Looking for a crystal with a chosen Young's modulus among crystals that contain indium

Among 12 crystals that contain indium, I searched for the one whose Young's modulus is 161.7 GPa, with a tolerance of 5.0 GPa. I calculated the Young's modulus for each candidate in turn using MACE-MPA-0 in MACE.

I started from earlier calculations of the mean nearest-neighbour distance, which I collected for all candidates in this table:

| candidate | structure | mean nearest-neighbour distance (Å) |
|---|---|---|
| Al3InSb2P2 | Pm | 2.4905 |
| ScGa3In2N6 | P31m | 2.0072 |
| Ga3InCd2O8 | R-3m | 2.0690 |
| GaInAu2O4 | C2/m | 2.0754 |
| In2SeS | P4/nmm | 2.8280 |
| Al5In2 | R-3m | 2.8779 |
| YSc3In2P6 | C2/m | 2.6948 |
| ZnIn4CdS8 | F-43m | 2.5215 |
| Ga4InN5 | I-4 | 1.9829 |
| AlGaIn2N4 | P-42m | 1.9902 |
| In2Au2Sn | P-3m1 | 2.8608 |
| Al6GaInB4As12 | P1 | 2.2694 |

Earlier results for crystals that contain indium show that those with a larger mean nearest-neighbour distance mostly have a lower Young's modulus. I used this to guide my choice. The first candidate I calculated was Al6GaInB4As12, and its Young's modulus came out as 83.8 GPa. The value was too low. I therefore picked Ga4InN5, with a smaller mean nearest-neighbour distance of 1.9829 Å, and got 216.6 GPa. From a linear estimate based on the last two results, the target should lie near a mean nearest-neighbour distance of 2.1013 Å. The closest remaining candidate was GaInAu2O4, at 2.0754 Å, which gave 103.9 GPa. I drew a straight line through my last two results, which reaches the target at a mean nearest-neighbour distance of roughly 2.0280 Å. I therefore chose ScGa3In2N6, whose mean nearest-neighbour distance is 2.0072 Å, and got 139.7 GPa. This was too low, so I chose a crystal with a smaller mean nearest-neighbour distance next: AlGaIn2N4, whose mean nearest-neighbour distance is 1.9902 Å. It gave 163.5 GPa. I found that AlGaIn2N4 reaches 163.5 GPa, which meets the target, so the search ended here after five runs.